Question: at which biaxial strain in its plane does the minimum direct gap of ZrHfSnS6 (single layer) reach 1.19 eV, within 0.01 eV? Calculations with PBEsol in Quantum ESPRESSO are used to find out. The crystal structures were relaxed beforehand with PBE. We can set up runs at -1.2, 0, +1.2 and +2.4 % and at no other setting.

At 0 % the result is 1.11 eV. Too low so far, and one run does not show which way to go. A second run at −1.2 % gives 1.19 eV. That is within the tolerance of the target, so the search stops here.